### Adjusting the biaxial strain in the (001) plane to obtain a chosen density for Al2GaInAs3P (Pm)

To find the biaxial strain in the (001) plane at which Al2GaInAs3P (Pm) has a density of 4.20 g/cm³, within 0.01 g/cm³, a series of PBE calculations was run in CP2K 2026.2. Runs can be performed at 0, +0.5, +1 and +1.5 %, and at no settings in between.

We start at 0 %, where the calculation yields 4.22 g/cm³. At this point the result is too high. It is known that stretching a crystal usually lowers its density. This points the search toward +0.5 %, where the value is 4.19 g/cm³. That value is close enough to the target of 4.20 g/cm³, and no further runs are needed. By interpolation between the results, a value of exactly 4.20 g/cm³ corresponds to about +0.333 %.